### Finding the biaxial strain in the (001) plane that gives Si2N2O (Cmc2_1) a chosen maximum zone-centre phonon frequency without LO shift

The question is: what biaxial strain in the (001) plane brings the maximum zone-centre phonon frequency without LO shift of Si2N2O (Cmc2_1) to 1069.4 cm⁻¹, to within 0.9 cm⁻¹? The calculations use PBEsol in VASP. For this question, the set of allowed settings is fixed: -3, -2, -1 and 0 %.

The first run, at 0 %, gives 1059.3 cm⁻¹. The result of the first run, made at the edge of the range of settings, was below the target. This leaves settings on one side only. Of these, -2 % is run next, with the result 1076.2 cm⁻¹. A straight line through the last two runs reaches the target at about -1.2 %. The nearest available setting is -1 %, and it gives 1069.4 cm⁻¹. The result meets the target of 1069.4 cm⁻¹ within the tolerance. The search stops here.